Which of 11 crystals that contain platinum has a volume per atom of 17.41 Å³, within 0.20 Å³? To answer this, we calculate the volume per atom with r2SCAN in the unnamed plane-wave code, one candidate at a time.

We start from the mean atomic mass, which is known for all candidates. It is listed here:

```
candidate        structure  mean atomic mass (u)
Zr4Hf2Ni3Pt3Ge6      P-4m2                 106.6
Pt4Si3Ge5            P-43m                 102.3
Al8Ni2CuAgPt4         Imm2                  80.3
Ni5Pt3Si7Ge             Pm                  71.7
TiAl2Pt            Heusler                  74.2
AuPt                  R-3m                 196.0
Pt7Sn                Fm-3m                 185.5
Pt3Ir                P-6m2                 194.4
NiPtSiGe            Pmc2_1                  88.6
AlPt2O4             spinel                  68.7
Al8AgAu4Pt3             P1                 106.1
```

For crystals that contain platinum, a higher mean atomic mass has mostly gone together with a larger volume per atom in earlier results. We use this to decide which candidate to try.

1. For the first candidate, TiAl2Pt, the volume per atom is 14.93 Å³.
2. That is too low, so the next candidate should have a higher mean atomic mass: Zr4Hf2Ni3Pt3Ge6, at 106.6 u. It gives 18.10 Å³.
3. Joining the last two results with a straight line points to a mean atomic mass near 99.5 u. The closest remaining candidate is Pt4Si3Ge5, at 102.3 u, which yields 17.33 Å³.

With this result the search ends: this crystal is the one that was looked for.